Our target is a change in volume per atom of −6.459 % for TiNi2RuSi8 (Cmmm), within 0.300 %. We vary the pressure and calculate each setting with PET-OMAD-S in UPET. At present the workflow accepts just the settings 4, 8, 12 and 16 GPa.

Our first run uses 8 GPa and returns −4.687 %. Since the value is too high and one point gives no direction, we make a second run at 4 GPa. It yields −2.489 %.

By a linear estimate, the target lies at about 11.2 GPa. The run at 12 GPa, the nearest available setting, gives −6.643 %. That meets the tolerance, and the search for −6.459 % ends here.